Target: a volume per atom of 21.746 Å³ for AuSn (NiAs type), within 0.040 Å³. The biaxial strain in the (11-20) plane is varied. Runs use PBEsol in the unnamed plane-wave code. Runs are available only at -4.5, -3, -1.5 and 0 %.

First run: 0 %, giving 22.526 Å³. Current value: too high. It is known that stretching a crystal usually gives it more volume. That points to -3 %, which gives 21.975 Å³. A straight line through the last two runs reaches the target at about -4.2 %. The nearest setting available is -4.5 %. It gives 21.754 Å³. That is close enough to 21.746 Å³. Search done after three runs.